At which share of Cl replaced by Br does the transverse speed of sound of NaCl (rock salt) come to 2.154 km/s, within a tolerance of 0.040 km/s? This is established through calculations with PBE using GPAW 26.7.0. The set of permitted settings comprises 0, 25, 50, 75 and 100 % and nothing beyond these.

The starting point is 25 %, which gives 2.365 km/s. As the value is too high and the direction of change is not yet known, a second run at 50 % is performed, with a result of 2.174 km/s. This agrees with the target within the tolerance, so no further calculation is required.